Using PBEsol in SIESTA 5.4.2, we will calculate the formation energy of 17 crystals of space group P1 one by one until we find one at -2.406 eV/atom, allowing a deviation of 0.100 eV/atom.

As a starting point, the known mean atomic mass of every candidate is listed in the table below.

| candidate | mean atomic mass (u) |
|---|---|
| HfSiSnO6 | 46.8 |
| Si4Ge6SnPb | 72.8 |
| CdPb3Te2SeS | 137.5 |
| MgZn3Cd2O6 | 45.1 |
| Ge2BiSbTe5 | 123.8 |
| Co2NiPdSi4 | 49.4 |
| Y2TaNbO8 | 48.3 |
| Y2AlGa3N6 | 41.5 |
| HfW3O8 | 71.5 |
| AlGa7C2O8 | 37.1 |
| MgZn3Si4N8 | 27.8 |
| NaLi3B4O8 | 13.4 |
| Si3GeSeN4O | 30.8 |
| Mg2Zn5CdO8 | 38.5 |
| Mg2Zn2SeS3 | 44.3 |
| In2CdSe3S | 87.3 |
| Li2AlGaTe2Se2 | 65.5 |

Among crystals of space group P1, those with a higher mean atomic mass have mostly shown a higher formation energy in earlier results. That rule guides the choice here.

1. To start, we calculate AlGa7C2O8 and obtain -1.519 eV/atom.
2. Because the result is too high, we choose NaLi3B4O8, whose mean atomic mass of 13.4 u is lower. Its result is -2.402 eV/atom.

This crystal matches the target, which ends the search after two runs.